Aim: the strain along [0001] under uniaxial stress that brings the density of W3MoB8 (P3m1) to 11.037 g/cm³, within 0.009 g/cm³. Method: PBE in VASP. I can run the calculations only at the following settings: -1.6, -0.8, 0, +0.8 and +1.6 %.

I start at -1.6 %. The result is 11.088 g/cm³. The last run left the value too high. Given that stretching a crystal usually lowers its density, the next setting should be 0 %. With it I get 10.994 g/cm³. A straight line through the last two runs reaches the target at about -0.73 %. The nearest available setting is -0.8 %, which gives 11.042 g/cm³. This is close enough to 11.037 g/cm³, so no further run is needed.